The question is which biaxial strain in the (0001) plane brings the minimum direct gap of K3Sb2Cl9 (P321) to 3.454 eV within 0.010 eV. It is answered by runs with HSE06@PBE in GPAW 26.7.0. Before these calculations, all crystal structures had been relaxed with r2SCAN. The available settings are limited to -3, -1.5, 0, +1.5 and +3 %.

The first run, at 0 %, gives 3.393 eV. The result lies below the target. The direction is not yet known from a single run. A second run at +3 % gives 3.517 eV.

A linear estimate from the last two runs puts the target at about +1.5 %. The closest setting on offer is +1.5 %. It gives 3.448 eV. This is within the tolerance. The search ends.